The search covers 10 crystals that contain sodium, with an elastic constant C44 of 11.5 GPa, within 1.0 GPa, as the aim. One candidate at a time is calculated with PET-MAD-S 1.6+D3(BJ) in UPET. The table below lists the mean nearest-neighbour distance of every candidate, taken from earlier calculations.

```
candidate                  mean nearest-neighbour distance (Å)
NaBiSe2 (P3m1)                                          2.7360
NaLiHfMoO6 (R3)                                         1.9603
NaBiF4 (R-3m)                                           2.3352
NaAgSe (P4/nmm)                                         2.8004
NaCdF3 (cubic perovskite)                               2.3440
NaGaTeS (R3m)                                           2.4060
NaPF4 (R-3m)                                            2.0477
NaAsF4 (R-3m)                                           2.1528
NaLiZrMoO6 (R3)                                         1.9570
NaLiSe (P4/nmm)                                         2.7018
```

The choice is guided by earlier results for crystals that contain sodium, in which the elastic constant C44 is mostly lower where the mean nearest-neighbour distance is larger.

Starting with NaAsF4, the result is 35.5 GPa.

Since the result lies above the target, the next candidate should have a larger mean nearest-neighbour distance. The choice is NaLiSe (2.7018 Å), giving 20.9 GPa.

Too high. Moving to a larger mean nearest-neighbour distance, the next candidate is NaAgSe (2.8004 Å), which gives 11.7 GPa.

This is the crystal in question, and no further candidates need be examined.